## Finding the strain along [100] under uniaxial stress that gives YAlGa2N4 (Pm) a target band gap

At which strain along [100] under uniaxial stress does the band gap of YAlGa2N4 (Pm) reach 1.350 eV, within 0.007 eV? I answer this with PBEsol calculations in Quantum ESPRESSO 7.5. I can give results for -1.6, -0.8, 0, +0.8 and +1.6 % only, since these are the settings at which runs are possible.

My first run is at 0 % and yields 1.317 eV. That is too low, and from one run I cannot tell which way to go, so I make a second run at −0.8 %. It gives 1.280 eV. The last two runs, joined by a straight line, point to about +0.71 %. I take +0.8 % as the nearest setting and obtain 1.351 eV. With 1.351 eV at +0.8 %, the search ends after three runs.